# Finding a crystal with a target minimum direct gap among crystals of space group P6_3/mmc

Using VASP at the LAK level, I search 9 crystals of space group P6_3/mmc for a minimum direct gap of 0.701 eV, with a tolerance of 0.100 eV, calculating one candidate at a time. All structures were relaxed with r2SCAN prior to the calculations reported here.

Each candidate's mean atomic mass is known in advance, as listed in the following table.

```
candidate,mean atomic mass (u)
GaCuO2,41
Zn4AlInO7,40
GeO2,35
SrAgAs,90
LaN,76
ScAl3C3,23
Li2S,15
BaAgAs,107
ScGaO3,33
```

Since earlier results for crystals of space group P6_3/mmc mostly pair a higher mean atomic mass with a smaller minimum direct gap, I use the mean atomic mass to pick which candidate to try.

GaCuO2 is calculated first and gives 2.417 eV. With the result above the target, I move to SrAgAs, whose mean atomic mass of 90 u is higher. The calculation gives 0.412 eV. A linear estimate from the last two points gives a mean atomic mass of about 83 u. I therefore calculate LaN, with 76 u the closest remaining, and get 0.769 eV. I therefore take this crystal as the one I was looking for, since its result meets the target within the tolerance. In total I made three runs.